At which biaxial strain in the (0001) plane does the strain normal to the plane of Ga4InN5 (R-3m) reach -0.347 %, give or take 0.030 %? Calculations with PET-OMat-S in UPET can answer that. Runs are possible at -1, -0.5, +0.5 and +1 %, and at no other settings.

We start at -1 % and get 0.338 %. With the current value too high, we can use a simple physical fact. A crystal that is stretched in a plane usually gets thinner across it. Following this, the search moves to +0.5 % and obtains -0.163 %.

A straight line through the last two runs reaches the target at about +1.05 %. The nearest available setting is +1 %, which gives -0.327 %. This is close enough to the target of -0.347 %, and the search stops.

The following table gathers the runs from start to finish, in the order they were made.

| strain (%) | normal strain (%) |
|---|---|
| -1 | 0.338 |
| 0.5 | -0.163 |
| 1 | -0.327 |